### Setting the in-plane stress of NaH (rock salt) by adjustment of biaxial strain in the (001) plane

At which biaxial strain in the (001) plane does the in-plane stress of NaH (rock salt) come to 0.27 GPa, within 0.04 GPa? Calculations with SevenNet-0, performed in SevenNet 0.13.0, are used to answer this. Calculations are available only at the following settings: -1, -0.5, +0.5 and +1 %.

At −0.5 %, the initial run gives −0.20 GPa. The value so far is too low. Since more stretching needs more tensile stress, the next run uses +1 %, which gives 0.38 GPa. A linear estimate from the last two runs places the target near +0.72 %. The run is therefore made at +0.5 %, the closest available setting, and gives 0.19 GPa. No setting is found. The target of 0.27 GPa falls between the results of +0.5 % and +1 %, which are adjacent settings, and neither is within the tolerance. The result for +0.5 %, 0.19 GPa, is the closer of the two. Linear interpolation gives about +0.71 % as the setting that would meet the target.

All runs discussed in the preceding text are summarized in the table below, in order of execution.

| strain (%) | in-plane stress (GPa) |
|---|---|
| −0.5 | −0.20 |
| 1 | 0.38 |
| 0.5 | 0.19 |